Among 11 crystals of three elements, one with a minimum direct gap of 0.514 eV within 0.100 eV is sought. Candidates are calculated one after the other with PBEsol using FLEUR. Structural relaxation had been carried out beforehand with r2SCAN, and the resulting structures were used without further change. Values of the mean atomic mass, available beforehand for every candidate, are collected in the table below.

```
candidate	structure	mean atomic mass (u)
MgHfN2	P3m1	57.70
Sc3AlN4	R-3m	27.23
Na3AlF6	Fm-3m	20.99
Cs2PtI6	Fm-3m	135.81
K2PdCl4	P4/mmm	46.63
CsPt2S3	R-3m	103.21
KNbO3	cubic perovskite	36.00
ZnBeS2	I-42d	34.63
TlAgTe	Pnma	146.62
CsPt2Te3	R-3m	150.98
SrCa2As2	P-3m1	63.52
```

In selecting candidates, use is made of the observation, based on earlier results for crystals of three elements, that a higher mean atomic mass is mostly associated with a smaller minimum direct gap.

As the first candidate, K2PdCl4 is calculated, yielding a minimum direct gap of 1.471 eV. This value is too high, so a crystal with a higher mean atomic mass is considered next: SrCa2As2, whose mean atomic mass is 63.52 u. It gives 1.657 eV. This departs from the rule of thumb: the result for SrCa2As2 lies further from the target, so factors other than the mean atomic mass must also play a part. Since the result exceeds the target, the next candidate is chosen with a higher mean atomic mass. This is CsPt2S3, with a mean atomic mass of 103.21 u, and its calculation yields 1.279 eV. To lower the result, a candidate with a higher mean atomic mass is selected, namely Cs2PtI6 (135.81 u). It yields 0.540 eV. As this value is within the tolerance of the target, the search is concluded, and this crystal is the one sought.